Finding a given minimum direct gap among crystals that contain fluorine

Which of 13 crystals that contain fluorine has a minimum direct gap of 10.1 eV, within 0.3 eV? The minimum direct gap is calculated with G0W0@PBE in VASP 6.6.1, one candidate at a time. These calculations start from structures already relaxed with PBEsol.

The following table gives the mean atomic mass, known in advance, for all candidates:

```
candidate	mean atomic mass (u)
K2GeF6 (P-3m1)	29.4
CsMgF3 (cubic perovskite)	42.8
KNaMgF4 (I4mm)	23.2
BaCdAsF (P4/nmm)	85.9
Li2SnF6 (P-31m)	27.4
MgF2 (P3_121)	20.8
TaO2F (P4/mmm)	58.0
LiAsF6 (R-3)	24.5
Cs2AlAgF6 (Fm-3m)	51.5
LaOF (R-3m)	58.0
AlF3 (ReO3 type)	21.0
LaOF (P4/nmm)	58.0
KZnF3 (cubic perovskite)	32.3
```

Among crystals that contain fluorine, those with a higher mean atomic mass mostly have a smaller minimum direct gap. We use this trend to choose the next candidate.

The first candidate is Li2SnF6. Its minimum direct gap comes out at 9.2 eV.

Too low. Next comes AlF3, whose mean atomic mass is lower at 21.0 u. Its result is 13.3 eV.

A linear estimate from the last two results points to a mean atomic mass of about 26.0 u. The closest candidate left is LiAsF6, with 24.5 u. Its result is 10.0 eV.

This crystal is the one we were looking for. The search ends after three runs.